The question here is which of 8 crystals of space group Cm reaches a shear modulus of 15 GPa, give or take 2 GPa. We calculated the shear modulus one candidate at a time, using PET-MAD-S 1.6+D3(BJ) in UPET 0.3.1.

The table below lists the mean nearest-neighbour distance of each candidate, taken from earlier calculations.

| candidate | mean nearest-neighbour distance (Å) |
|---|---|
| Sb4Te4SeS | 2.8788 |
| In4TeSe2S | 2.6285 |
| AlB5PN5 | 1.5154 |
| GaB5PN5 | 1.5173 |
| BiSbTe3 | 3.0440 |
| AlB2PN2 | 1.5802 |
| ZrSnSe3S | 2.6462 |
| InB5PN5 | 1.5433 |

Previous results for crystals of space group Cm suggest that the mean nearest-neighbour distance and the shear modulus tend to move in opposite directions: a larger mean nearest-neighbour distance mostly means a lower shear modulus. We let this guide our choice.

The first candidate is AlB2PN2, and its shear modulus comes out as 46 GPa. The value is above the target, so we picked ZrSnSe3S, which has a larger mean nearest-neighbour distance (2.6462 Å). Its result is 19 GPa. Following a straight line through the last two points, the target should be at a mean nearest-neighbour distance of roughly 2.8041 Å. Sb4Te4SeS (2.8788 Å) is the closest remaining candidate, and it gives 19 GPa. The result is too high. BiSbTe3, with a mean nearest-neighbour distance of 3.0440 Å, is a candidate with a larger mean nearest-neighbour distance, and it gives 16 GPa. That is close enough, so this is the one.